# The biaxial strain in the (11-20) plane at which ZnHgS2 (P3m1) attains a given band gap

Which biaxial strain in the (11-20) plane brings the band gap of ZnHgS2 (P3m1) to 0.257 eV, within 0.009 eV, was established by successive PBEsol calculations with GPAW. Calculations are available only at -1, 0, +1 and +2 %, so the search is confined to these settings.

A first run at +1 % produces 0.348 eV. The result lies above the target. To find out which way to go, a further run at 0 % was performed, which gives 0.430 eV.

The straight line connecting the two latest results crosses the target at about +2.1 %, and the nearest available choice, +2 %, gives 0.258 eV. This lies within the tolerance, and the search ended there.